La2O3 (P-3m1): finding the right biaxial strain in the (0001) plane for a target mean nearest-neighbour distance

Take La2O3 (P-3m1). Which biaxial strain in the (0001) plane gives it a mean nearest-neighbour distance of 2.396 Å, to within 0.002 Å? We'll find out by running PET-MAD-S 1.6 in UPET. The choices are -3, -2, -1 and 0 %. Those are the only settings we can run.

At -3 %, the result is 2.383 Å. That's our starting point.

So far the value is too low. We know that stretching a crystal usually moves its atoms apart. So the next setting is -1 %. It gives 2.412 Å.

The straight line through the last two results reaches the target near -2.1 %. So next is -2 %, the closest we have. That gives 2.397 Å.

Close enough to 2.396 Å. We can stop.